Searching crystals that contain indium for a given mean nearest-neighbour distance

To find a crystal with a mean nearest-neighbour distance of 2.71 Å, within 0.01 Å, candidates from a set of 10 crystals that contain indium are calculated one by one. The calculations use BLYP in SIESTA. For every candidate, the mean atomic mass is already known. It is given in the following table.

| candidate | structure | mean atomic mass (u) |
|---|---|---|
| AlInCu2O4 | P-3m1 | 41.61 |
| Al2GaIn3Cu6O12 | P-31m | 43.39 |
| ScInN2 | Cm | 46.95 |
| AlGa2In3Cu6O12 | P-31m | 45.17 |
| Zr2InCo2 | P4/mbm | 83.03 |
| InF3 | ReO3 type | 42.95 |
| InHO | Fddd | 43.94 |
| GaInO3 | R-3 | 46.51 |
| AlInCu2F8 | Immm | 35.07 |
| MgZnIn4O8 | F-43m | 48.35 |

The choice of candidates is guided by earlier results for crystals that contain indium. In these, a higher mean atomic mass has mostly come with a larger mean nearest-neighbour distance. ScInN2 is calculated first, with a result of 2.30 Å. To bring the result up, the search picks a crystal with a higher mean atomic mass: Zr2InCo2 (83.03 u). It gives 2.71 Å. At 2.71 Å, the value for Zr2InCo2 is close enough to 2.71 Å, and the search stops after two runs.